**Matching a target maximum zone-centre phonon frequency without LO shift within crystals that contain tin**

Using PET-OMat-S in UPET, candidates among 16 crystals that contain tin are calculated one by one until one has a maximum zone-centre phonon frequency without LO shift within 30 cm⁻¹ of 741 cm⁻¹.

From earlier calculations, the candidates have the mean nearest-neighbour distances shown in the table.

| candidate | mean nearest-neighbour distance (Å) |
|---|---|
| CuAuSn8 (C222) | 2.82 |
| CoAgSn2 (Pmn2_1) | 2.65 |
| Ru3Sn2 (R-3m) | 2.74 |
| PdPtSiSn (Pmc2_1) | 2.48 |
| SiGe3SnPbN8 (Pm) | 1.86 |
| Li2MgSn (Heusler) | 2.88 |
| CuAg5Sn2 (Pmm2) | 2.91 |
| Co2Ni2Si7Sn (Fmm2) | 2.32 |
| Si3Sn3C2 (P3m1) | 2.19 |
| Ge2SnAs (Pmm2) | 2.80 |
| Si2SnC3 (P3m1) | 1.93 |
| GeSn3C2 (P6_3mc) | 2.29 |
| ZrHfSn2O8 (Pmmm) | 2.10 |
| ZrSi5SnC5 (Cm) | 1.92 |
| SnSe2 (I-42d) | 2.58 |
| LiCdAuSn (F-43m) | 2.96 |

Among crystals that contain tin, a larger mean nearest-neighbour distance has mostly gone with a lower maximum zone-centre phonon frequency without LO shift in earlier results, so the search uses this as a guide. For CuAuSn8, the first candidate, the calculation gives 150 cm⁻¹. Since the value is too low, the search moves to a smaller mean nearest-neighbour distance. The choice is Si2SnC3 (1.93 Å), which gives 835 cm⁻¹. A straight line through the last two results puts the target at a mean nearest-neighbour distance of about 2.05 Å. Of the crystals left, ZrHfSn2O8 comes nearest (2.10 Å) and gives 753 cm⁻¹. That matches the target of 741 cm⁻¹, and the search stops after three runs.